### Tuning the band gap of ZnO (wurtzite) by strain along [0001] under uniaxial stress

Search for the strain along [0001] under uniaxial stress that brings the band gap of ZnO (wurtzite) to 0.753 eV, within 0.005 eV, using PBEsol calculations in Quantum ESPRESSO 7.5. We are restricted to -1.5, 0, +1.5 and +3 %. Any other setting cannot be run.

Began at 0 % and got 0.722 eV. Since the value is too low and one run cannot show the trend, a run at +3 % follows. It gives 0.646 eV. The last two runs, joined by a straight line, meet the target at roughly −1.2 %. Using −1.5 %, the nearest available, gives 0.753 eV. Inside the tolerance, so search finished. Total: three runs.